Screening crystals that contain phosphorus by degree of spin polarisation near the Fermi level

The target is a degree of spin polarisation near the Fermi level of 99 %, with a tolerance of 3 %, among 8 crystals that contain phosphorus. Each candidate is calculated separately with WC in FLEUR MaX-R8.1. All geometries come from an earlier relaxation with PBE. For each candidate the mean atomic mass is already available, as listed here.

| candidate | structure | mean atomic mass (u) |
|---|---|---|
| LaCrPO | P4/nmm | 59.5 |
| Eu3BiP | P-6m2 | 139.2 |
| CrBiPO | P4/nmm | 77.0 |
| MnNiP | P-62m | 48.2 |
| MnAuP | P-62m | 94.3 |
| PrP | rock salt | 85.9 |
| CePd2P2 | I4/mmm | 83.0 |
| Mn2PI | P-6m2 | 66.9 |

The choice follows a trend seen in earlier results for crystals that contain phosphorus: those with a higher mean atomic mass mostly have a higher degree of spin polarisation near the Fermi level as well.

The search begins with CePd2P2, which gives 59 %. The last result lies below the target. Going to a higher mean atomic mass, the choice is MnAuP with 94.3 u, giving 30 %. Against the rule of thumb, MnAuP took the value further from the target. Clearly the mean atomic mass does not decide everything, and the search continues. To bring the value up, the next candidate has a higher mean atomic mass: Eu3BiP (139.2 u). The result is 98 %. That is within the tolerance, so this crystal is the one being looked for.